The strain along [001] under uniaxial stress at which the net spin moment per atom of Mn2Fe2N (Cmmm) equals 1.258 μB within 0.010 μB is sought. Calculations are carried out with optB88-vdW in VASP. Prior to these calculations, all structures were relaxed with PBEsol. Runs are restricted to the settings -2.25, -1.5, -0.75 and 0 %.

The initial setting is -2.25 %, for which the calculation gives 1.085 μB. Because the first run was placed at the end of the available range and its value was too low, the search is restricted to the settings on one side. The next run uses -1.5 %, and 1.142 μB is obtained.

A linear estimate places the target at about +0.03 %. Since 0 % is the nearest setting available, the next run is made there, with a result of 1.310 μB. The last two runs are joined by a straight line, which meets the target at roughly -0.46 %. A run at -0.75 %, the nearest available setting, yields 1.260 μB. This result is accepted as within the tolerance, and the search is concluded.